Our aim was to find a candidate among 10 point defects in crystals that contain gallium with a substitution energy within 0.1 eV of -0.6 eV. The calculations were done one crystal at a time in SevenNet with SevenNet-l3i5. The table below lists the distance to the site's neighbours of each candidate, taken from earlier calculations.

| candidate | crystal structure | defect | mean distance to neighbours (Å) |
|---|---|---|---|
| AlGa2In3P6 | C2 | Cd-doped, cell of 36 atoms | 2.564 |
| GaAlP2 | P3m1 | Sn-doped, cell of 36 atoms | 2.627 |
| GaNO4 | I-4 | Sn-doped, cell of 24 atoms | 2.036 |
| GaInSeS | – | Br-doped, sheet, cell of 36 atoms | 2.804 |
| Ga5BP6 | P3m1 | S-doped, cell of 36 atoms | 2.441 |
| LuGaIn2O6 | R3 | N-doped, cell of 40 atoms | 2.168 |
| Al2Ga4As3P3 | Pm | Si-doped, cell of 24 atoms | 2.429 |
| Ga6PN5 | Cm | C-doped, cell of 24 atoms | 1.961 |
| Ga3In3As2P4 | P3m1 | Se-doped, cell of 36 atoms | 2.718 |
| GaInCuAgSe4 | I-4 | Cd-doped, cell of 32 atoms | 2.679 |

Our choice was guided by earlier results for point defects in crystals that contain gallium, where those with a larger distance to the site's neighbours mostly have a lower substitution energy.

1. For Sn-doped GaAlP2, our first candidate, we get a substitution energy of 2.1 eV.
2. This is higher than we want, so we went to Se-doped Ga3In3As2P4, whose distance to the site's neighbours of 2.718 Å is larger. We get -0.6 eV.

This matches -0.6 eV within the tolerance, so the search is over.